At which biaxial strain in the (001) plane does HfCl4 (P2/c) have an in-plane stress of -0.245 GPa? Tolerance 0.040 GPa. Runs use PET-MAD-S 1.6+D3(BJ) in UPET. Settings are limited to -2, -1, +1 and +2 %. Other values cannot be run.

At -2 % the value is -0.546 GPa. The result is too low. From physics, more stretching needs more tensile stress. So the search goes to +1 %. It gives 0.184 GPa. By a straight line through the last two points, the target lies at about -0.8 %. The run at -1 %, the closest setting available, gives -0.265 GPa. That is within the tolerance. We stop here.

Full list of runs, in sequence:

| strain (%) | in-plane stress (GPa) |
|---|---|
| -2 | -0.546 |
| 1 | 0.184 |
| -1 | -0.265 |